This search looks for the biaxial strain in the (0001) plane that brings the volume per atom of Si3SnC2 (P3m1) to 15.99 Å³. A deviation of up to 0.06 Å³ is accepted. All runs use r2SCAN in the unnamed plane-wave code. Runs were possible only at the settings -2.4, -1.2, 0, +1.2 and +2.4 %.

Run one is at 0 %, with a result of 15.79 Å³.

The result so far is too low. It is known that stretching a crystal usually gives it more volume. The next run therefore uses +1.2 %. It gives 16.11 Å³. The settings 0 % and +1.2 % are neighbours, and their results bracket the target of 15.99 Å³. Both results miss the tolerance. The closest result, 16.11 Å³, comes from +1.2 %. Interpolating linearly between the two gives an estimate of about +0.8 %.